Here the task is to tune the share of In replaced by Al until the band gap of InN (zinc blende) is 0.468 eV, within 0.200 eV. The runs are done with PBEsol in VASP. The settings you can choose from are 0, 25, 50, 75 and 100 %, and nothing in between can be run.

Our first run is at 50 %. The result is 1.108 eV. Too high so far. Since one run says nothing about the direction, we add a run at 25 %. It gives 0.485 eV. That is close enough to the target of 0.468 eV, and we stop after two runs.